At which pressure does the minimum direct gap of CaTi2PbO6 (P4/mmm) reach 2.52 eV, within 0.01 eV? We answer this with calculations using r2SCAN in VASP 6.6.1. The crystal structures were relaxed beforehand with a different method, PBEsol. Only the following settings can be used in a run: 0, 2, 4 and 8 GPa.

Starting at 8 GPa, the calculation gives 2.59 eV. The result of the first run, made at the edge of the range of settings, was above the target. This leaves settings on one side only. Of these, 2 GPa is run next, with the result 2.52 eV. The result meets the target of 2.52 eV within the tolerance. The search stops here.